The aim is a crystal among 9 crystals of space group R-3m that contain sulfur whose minimum direct gap is 1.001 eV, within 0.100 eV. The minimum direct gap is obtained with LAK in VASP for one candidate after another. Before these calculations, all structures had been relaxed with r2SCAN.

Below, each candidate is listed with its known mean atomic mass.

```
candidate   mean atomic mass (u)
TiSn3S8                     55.0
ZrHfS4                      66.3
RbYS2                       59.6
KBiS2                       78.0
KYS2                        48.0
MgCdS2                      50.2
Rb2ZnSeSO6                  40.3
SnPb4Se3S2                 124.9
Pb2TeS                     143.5
```

The choice among crystals of space group R-3m that contain sulfur is guided by earlier results. Within crystals of space group R-3m that contain sulfur, a higher mean atomic mass mostly comes with a smaller minimum direct gap.

The search starts with MgCdS2, which gives 2.483 eV. This is too high, so a crystal with a higher mean atomic mass is next: KBiS2, at 78.0 u. It gives 2.406 eV. With the value too high, the next candidate is SnPb4Se3S2, with a higher mean atomic mass (124.9 u). It yields 0.725 eV. The results so far and the rule guiding the search place the wanted crystal at a mean atomic mass between 78.0 u and 124.9 u. No untried candidate falls in this range. The closest result was that of SnPb4Se3S2, at 0.725 eV.